## A target mean nearest-neighbour distance among crystals of space group P-3m1

Calculations with PBE+D3(BJ) in VASP 6.6.1 are made, candidate by candidate, to find which of 14 crystals of space group P-3m1 reaches a mean nearest-neighbour distance of 2.4794 Å within 0.0300 Å.

For every candidate, the mean atomic mass is available in advance, as listed here.

<table>
<tr><th>candidate</th><th>mean atomic mass (u)</th></tr>
<tr><td>NbSnSe4</td><td>87.92</td></tr>
<tr><td>Sb2Se3</td><td>96.09</td></tr>
<tr><td>Ga2S3</td><td>47.13</td></tr>
<tr><td>VSeS</td><td>53.99</td></tr>
<tr><td>TiSn3Te8</td><td>118.73</td></tr>
<tr><td>GeSn3Se8</td><td>88.38</td></tr>
<tr><td>Hf2TiS6</td><td>66.36</td></tr>
<tr><td>VWSe2S2</td><td>76.14</td></tr>
<tr><td>VPt2Se6</td><td>101.66</td></tr>
<tr><td>Sc3TeSe2</td><td>70.07</td></tr>
<tr><td>SiSnSe4</td><td>77.11</td></tr>
<tr><td>CaMg2N2</td><td>23.34</td></tr>
<tr><td>CoAg2GeO4</td><td>51.41</td></tr>
<tr><td>BSbP2</td><td>48.63</td></tr>
</table>

A trend is known from earlier results for crystals of space group P-3m1: a higher mean atomic mass mostly goes with a larger mean nearest-neighbour distance. It is applied here to guide the choice.

The first candidate is Sb2Se3, with a calculated mean nearest-neighbour distance of 2.8313 Å. As the last value lies above the target, Hf2TiS6, with a lower mean atomic mass of 66.36 u, follows. It yields 2.4972 Å. This is the crystal that was looked for. The search is concluded after two runs.